Target: a volume per atom of 28.385 Å³ for CaSe (rock salt), give or take 0.200 Å³. The setting to find is the share of Ca replaced by Pb. Calculations are done with PBEsol in VASP. The available settings are 0, 25, 50, 75 and 100 %. There are no runs at any other setting.

At 0 %, the result is 25.356 Å³. We started at one end of the settings and landed too low. So the search continues on the only side left, with 25 %, giving 26.249 Å³. On a straight line through the last two results, the target sits at about 85 %. At 75 %, the nearest setting, we get 27.792 Å³. A straight line through the last two runs reaches the target at about 94 %. The nearest available setting is 100 %, which gives 28.423 Å³. This lies within the tolerance of the target, and the search is done.